We search 11 crystals with the half-Heusler structure for a longitudinal speed of sound of 5.15 km/s within 0.10 km/s. The longitudinal speed of sound of each candidate is calculated separately with PBEsol in VASP. For each candidate, the mean nearest-neighbour distance has been calculated before. These values are summarised in the table that follows.

| candidate | mean nearest-neighbour distance (Å) |
|---|---|
| RbKTe | 3.59 |
| VCoSi | 2.32 |
| RuWSi | 2.50 |
| KNaSe | 3.14 |
| MgNiAs | 2.48 |
| TaCoSn | 2.55 |
| InNiBi | 2.75 |
| InNiSn | 2.66 |
| NaLiS | 2.66 |
| TiPdSn | 2.65 |
| NbFeAs | 2.44 |

For crystals with the half-Heusler structure, earlier results link the mean nearest-neighbour distance to the longitudinal speed of sound. Those with a larger mean nearest-neighbour distance mostly have a lower longitudinal speed of sound. The search makes use of this trend.

The search starts with RuWSi, which gives 5.76 km/s.

Since the value is too high, TiPdSn is taken next for its larger mean nearest-neighbour distance of 2.65 Å. The result is 5.09 km/s.

This value is within the tolerance. The search ends with this crystal, after two runs.